## Searching crystals of space group C2/m for a wanted formation energy

We look among 10 crystals of space group C2/m for one with a formation energy of -0.5181 eV/atom, within 0.0400 eV/atom. Each candidate is calculated separately with PBE in VASP. Before starting, it helps to collect what earlier calculations tell us about the mean nearest-neighbour distance of each candidate:

```
candidate  mean nearest-neighbour distance (Å)
ZrHf2SnS8                                2.566
Sb4TeSeO4                                2.309
Fe7Co                                    2.454
CaTaPd4P4                                2.400
Al3Ag2                                   2.689
ZnTl2SiS4                                2.505
Cr2CuS4                                  2.318
Cu5Pd                                    2.562
ZrWSi4                                   2.660
Cd2SeSO8                                 1.697
```

Among crystals of space group C2/m, a larger mean nearest-neighbour distance has so far mostly gone with a higher formation energy. This guides the choice of the next candidate.

The first candidate is Cu5Pd, and its formation energy comes out as -0.0464 eV/atom.

That is too high, so the next candidate has a smaller mean nearest-neighbour distance: Sb4TeSeO4, with 2.309 Å. It gives -0.8262 eV/atom.

A straight line through the last two results puts the target at a mean nearest-neighbour distance of about 2.409 Å. Of the crystals left, CaTaPd4P4 comes nearest (2.400 Å), and it gives -0.5384 eV/atom.

After three runs, CaTaPd4P4 gives -0.5384 eV/atom and meets the target, so we stop.